At which pressure does the minimum optical phonon frequency of AgHF2 (R-3m) come to 69.57 cm⁻¹, within 4.00 cm⁻¹? I settle this with PBEsol calculations in VASP. I can run the calculations only at the following settings: 0, 4, 8 and 12 GPa.

I begin with a run at 12 GPa and obtain 26.41 cm⁻¹.

I began at the extreme setting of the range. That result fell short of the target, which leaves only the settings on one side. With 4 GPa I get 71.45 cm⁻¹.

The result lies within the tolerance. I end the search after two runs.